Target density within a group of crystals of space group P2/m

Among 13 crystals of space group P2/m, which one has a density of 3.6 g/cm³, within 0.3 g/cm³? PBE calculations in GPAW are run for one candidate at a time.

Candidates and their known mean atomic mass:

```
candidate	mean atomic mass (u)
MgCuF3	28.97
BaZrAl4Si4	44.88
CoCu2Ag	73.47
SrCuF3	41.63
SiGe2SnO8	35.00
Zr2HfSnTe8	125.04
Ti3MoSi8	38.69
RuMo7	96.59
CaCuF3	32.12
Ru3WO8	51.25
VZn4AlO8	33.39
Nb3MoSi8	49.95
AgAu5	182.12
```

Among crystals of space group P2/m, those with a higher mean atomic mass mostly have a higher density. The search uses this. Starting with VZn4AlO8 gives a density of 5.3 g/cm³. This is too high. The next candidate is MgCuF3, whose mean atomic mass is lower, at 28.97 u. It gives 3.6 g/cm³. This is the one that was looked for, with the target of 3.6 g/cm³ met.